### Finding the strain along [1-100] under uniaxial stress that gives Cr2GaC (P6_3/mmc) a chosen density of states near the Fermi level

For Cr2GaC (P6_3/mmc), which strain along [1-100] under uniaxial stress gives a density of states near the Fermi level of 0.888 states/eV per atom, to within 0.005 states/eV per atom? Calculations with PBEsol, run in VASP, will tell us. Calculations can only be run at the following settings: -3, -1.5, 0, +1.5 and +3 %.

At -3 %, the first calculation gives 0.782 states/eV per atom. At the extreme setting the value is too low. With no setting further out to try, the search has to continue on the opposite side, and 0 % is the next candidate. Its result is 0.823 states/eV per atom. A straight line through the last two runs reaches the target at about +4.8 %. The nearest available setting is +3 %, which gives 0.891 states/eV per atom. This result is close enough to the target, so no further runs are needed.